We ask at which pressure the density of Sb4Te3Se3 (C2/m) reaches 6.573 g/cm³ within 0.040 g/cm³, and answer this with LDA calculations in CP2K. We compute this quantity only at 0, 1.5, 3 and 6 GPa.

At 0 GPa, the calculation yields 6.337 g/cm³. Because pressure raises the density and the present value is too low, we choose 1.5 GPa as the next setting. It gives 6.557 g/cm³. This run satisfies the tolerance and completes the search.